The task was to find which of 11 crystals that contain niobium had a mean nearest-neighbour distance of 2.8515 Å, within 0.0100 Å. The mean nearest-neighbour distance was calculated with GFN1-xTB in tblite for one candidate at a time.

The following table lists the mean atomic mass, already known for each candidate.

```
candidate,mean atomic mass (u)
NbW3S8 (Imm2),75
Nb7Au (Im-3m),106
NbSi5Ge3C3 (P3m1),41
TiNbPd14 (Cmmm),102
NbMoS4 (P2/m),53
NbMo3S8 (Imm2),53
Nb2Se5 (I4/mmm),83
NbW3S8 (Cmcm),75
Nb7V (P2/m),88
NbWMo2Se8 (Imm2),92
Nb2CrSe4 (C2/m),79
```

The choice of the next candidate followed earlier results for crystals that contain niobium, in which a higher mean atomic mass was mostly accompanied by a larger mean nearest-neighbour distance.

1. The search began with Nb2CrSe4. Its mean nearest-neighbour distance was calculated as 2.4619 Å.
2. Since the value was too low, the next candidate had a higher mean atomic mass. This was Nb7Au, with a mean atomic mass of 106 u, and it gave 2.8471 Å.

This crystal met the requirement, and no further candidates were checked.